This entry searches 11 crystals of three elements for a maximum zone-centre phonon frequency without LO shift of 381.11 cm⁻¹. A deviation of 10.00 cm⁻¹ is accepted. Each candidate is calculated in turn with PBEsol in VASP.

The following table shows the volume per atom for each candidate. The values come from earlier calculations.

```
candidate           volume per atom (Å³)
Rb3TeF (Pm-3m)                    32.778
RbAuBr4 (P2_1/c)                  33.170
Ba2TiO4 (I4/mmm)                  15.161
La3ScC (Pm-3m)                    28.024
B2SeC (I-42d)                      9.734
Mg6SeS5 (P3m1)                    23.105
Mg2CuSn (F-43m)                   18.958
ZrCuSn2 (P4/nmm)                  19.539
GaCuSe2 (P6_3/mmc)                22.425
LaLuSe3 (Pnma)                    26.438
AlIn3P4 (P-4m2)                   24.038
```

Among crystals of three elements, a larger volume per atom mostly goes with a lower maximum zone-centre phonon frequency without LO shift. This rule comes from earlier results. It is used to pick the next candidate.

The first candidate is La3ScC. Its maximum zone-centre phonon frequency without LO shift comes out as 143.60 cm⁻¹.

The result falls short. Next comes ZrCuSn2, with a smaller volume per atom of 19.539 Å³. The calculation gives 206.12 cm⁻¹.

The target is higher. Hence Ba2TiO4 is tried, whose volume per atom is smaller at 15.161 Å³. Its value is 509.74 cm⁻¹.

If the last two results are joined by a straight line, the target corresponds to a volume per atom of roughly 17.016 Å³. Among those not yet calculated, Mg2CuSn (18.958 Å³) is nearest, and the result is 252.68 cm⁻¹.

No match was found. For the wanted crystal, the volume per atom should lie between 15.161 Å³ and 18.958 Å³. This follows from the results so far and from the rule that guided the search. No candidate left untried falls between these values. The result nearest to this range was that of Mg2CuSn, at 252.68 cm⁻¹.